This section seeks the biaxial strain in the (11-20) plane that brings the volume per atom of GaN (wurtzite) to 11.719 Å³ within 0.020 Å³, using a series of Stillinger-Weber calculations in LAMMPS 22 Jul 2025. The set of settings at which calculations were possible is limited to 0, +0.8, +1.6 and +2.4 %.

The first calculation, at 0 %, gives 11.483 Å³. The value obtained so far is too low. Since stretching a crystal usually gives it more volume, the next run uses +1.6 %, which gives 11.714 Å³. Since this agrees with the target of 11.719 Å³ to within the tolerance, the search concludes after two runs.